## Finding the right elastic constant C12 among crystals of space group Pm-3m

Which of 9 crystals of space group Pm-3m has an elastic constant C12 of 85.43 GPa, within 3.00 GPa? We calculate the elastic constant C12 for one candidate at a time with MACE-MPA-0 in MACE. Each candidate's volume per atom has been calculated before, and the values are gathered here.

| candidate | volume per atom (Å³) |
|---|---|
| V3WC4 | 9.4 |
| K3AuO | 29.3 |
| YSc3N | 19.8 |
| Ti3SnC | 15.0 |
| Ca3PbO | 23.6 |
| AlNi3C | 10.7 |
| BaCa3O | 30.1 |
| S | 17.3 |
| Ba3SnO | 33.2 |

For crystals of space group Pm-3m, a larger volume per atom has mostly gone along with a lower elastic constant C12 in earlier results. That trend guides which candidate to try.

1. The first candidate is Ba3SnO, with an elastic constant C12 of 23.67 GPa.
2. That is too low, so we turn to a crystal with a smaller volume per atom: Ca3PbO, whose volume per atom is 23.6 Å³. It gives 32.85 GPa.
3. The value falls short, so we move to Ti3SnC, with a smaller volume per atom of 15.0 Å³, and obtain 85.39 GPa.

It therefore matches the target of 85.43 GPa, and the search is complete.